**Finding a crystal with a given volume per atom among crystals of space group Pm that contain lanthanum**

We want a crystal with a volume per atom of 40.5 Å³, to within 0.8 Å³, from a list of 9 crystals of space group Pm that contain lanthanum. The calculations, with PET-OMAD-S in UPET, go one candidate at a time. The mean atomic mass of every candidate is already known and is listed in the table below.

```
candidate,mean atomic mass (u)
NaLaAl2As2,61
RbLaAl2As2,71
LaLu2YO6,67
Sr6CaLa7,110
KLaAl2As2,64
Sr6Ca5La3,82
La3Lu4ScS12,77
LaLu4Sc3S12,68
Sr6Ca3La5,96
```

The choice of candidates is guided by what earlier results show for crystals of space group Pm that contain lanthanum: a higher mean atomic mass usually comes with a larger volume per atom.

For La3Lu4ScS12, tried first, the volume per atom is 22.9 Å³. The result is below the target. Turning to a crystal with a higher mean atomic mass, we pick Sr6CaLa7 (110 u) and get 40.9 Å³. That result lies within the tolerance, which makes this crystal the one being sought. The search ends after two runs.